**Screening crystals of three elements by minimum direct gap**

Question: which of 12 crystals of three elements has a minimum direct gap of 2.5 eV, within 0.2 eV? We calculate the minimum direct gap with B3LYP in VASP, one candidate at a time. Structure relaxation was done separately, with PBEsol. The mean atomic mass is known for all candidates. Here it is:

| candidate | structure | mean atomic mass (u) |
|---|---|---|
| NaInF4 | R-3m | 35.6 |
| ZrHfO4 | Pmmn | 55.6 |
| In2AsP | R3m | 83.9 |
| LuVO4 | I4_1/a | 48.3 |
| RbBaI3 | Pnma | 120.7 |
| ZrCdO3 | R3c | 50.3 |
| RbBiSe2 | R-3m | 113.1 |
| YCuO2 | R-3m | 46.1 |
| Al2CdS4 | spinel | 42.1 |
| K2PtCl4 | P4/mmm | 59.3 |
| Si2CO6 | C222 | 18.2 |
| HfGeO4 | Pmmn | 52.5 |

The choice is guided by earlier results for crystals of three elements, in which a higher mean atomic mass mostly meant a smaller minimum direct gap.

1. The first run, for NaInF4, gives 6.9 eV.
2. The result is above the target, so we move to a higher mean atomic mass. RbBiSe2 has 113.1 u and gives 2.5 eV.

This crystal meets the condition, and the search ends here.